The question for LiBiI4 (Imma) is which biaxial strain in the (001) plane puts its mean nearest-neighbour distance at 3.091 Å, allowing 0.001 Å either way. We find out with PBE calculations in CP2K. The settings available for the runs were -1, -0.5, 0, +0.5 and +1 %, and no others.

At 0 %, the first calculation gives 3.080 Å. The value so far is too low. Since stretching a crystal usually moves its atoms apart, the next setting should lie on the side that corrects this, so we try +0.5 %, which gives 3.085 Å. From the last two runs, a linear estimate gives about +1.10 %. We take the nearest available setting, +1 %, and obtain 3.091 Å. Since the result now agrees with the target within the tolerance, no further runs are needed.